### How the biaxial strain in the (001) plane must be set to reach the wanted volume per atom in VClO (Pmmn)

Find the biaxial strain in the (001) plane that brings the volume per atom of VClO (Pmmn) to 16.67 Å³ within 0.02 Å³. Calculations use r2SCAN+rVV10 in the unnamed code. Calculations can only be run at the following settings: 0, +0.75, +1.5 and +2.25 %.

A first calculation at 0 % yields 16.33 Å³. At present the value is too low. It is known that stretching a crystal usually gives it more volume, so the search moves to +0.75 %. This gives 16.45 Å³. Linearly, the target would lie at about +2.13 %. The closest setting available is +2.25 %. It gives 16.67 Å³. That lies within the tolerance, and the search is complete after three runs.